The task is to find the pressure at which Al2PN (P3m1) has a change in volume per atom of -6.840 %, to within 0.400 %. The calculations use r2SCAN in VASP. Our choice is restricted to 5, 10, 15 and 20 GPa, because these are the only settings at which a run can be done.

The first run, at 5 GPa, gives -3.722 %. With the first run at one end of the range giving too high a value, the search can only continue toward the other end. The next step is 10 GPa, which yields -6.869 %. So the answer is 10 GPa, giving -6.869 %. It took two runs to get there.